Among 12 crystals that contain niobium we look for a crystal whose formation energy is -0.6171 eV/atom to within 0.1000 eV/atom. Each candidate is calculated separately with LDA, using VASP.

The search is guided by the mean atomic mass, which is known for all candidates:

| candidate | structure | mean atomic mass (u) |
|---|---|---|
| HfTa2NbO8 | Cmm2 | 63 |
| Ta3Nb2 | C2/m | 146 |
| Nb6C5N | C2/m | 53 |
| NbAs | I4_1md | 84 |
| Ta5Nb | Pmmm | 166 |
| TaNb5N6 | C2/m | 61 |
| TaNb4N5 | R-3m | 62 |
| NbMo2 | I4/mmm | 95 |
| Nb2AsP | Imm2 | 73 |
| TiTa2NbO8 | Cmm2 | 53 |
| NbAlRu2 | P4/mmm | 81 |
| Nb8C5N | Cmmm | 58 |

Earlier results for crystals that contain niobium show that those with a higher mean atomic mass mostly have a higher formation energy. This guides the choice of candidates.

For Ta3Nb2, chosen first, the result is -0.0039 eV/atom.

The last value is too high. Choosing a lower mean atomic mass leads to NbMo2, with a mean atomic mass of 95 u, which gives -0.0988 eV/atom.

The result is above the target. The next candidate should have a lower mean atomic mass, and NbAlRu2 (mean atomic mass 81 u) gives -0.5695 eV/atom.

Since this value is within the tolerance of the target, the crystal is the one sought, found after three runs.